## Finding the biaxial strain in the (001) plane at which HfSnO4 (Cmmm) reaches a target density

The target for HfSnO4 (Cmmm) is a density of 7.661 g/cm³, within 0.020 g/cm³. The setting to find is the biaxial strain in the (001) plane, and PBE calculations in VASP 6.6.1 are used for it. Only a fixed set of settings can be run here: 0, +1, +2 and +3 %.

At 0 %, the result is 7.882 g/cm³. The value so far is too high. Since stretching a crystal usually lowers its density, the next setting to try is +1 %. It gives 7.773 g/cm³. The linear estimate from the last two runs is about +2.0 %. The closest available setting is +2 %, and it gives 7.664 g/cm³. That is within the tolerance, so the search stops here.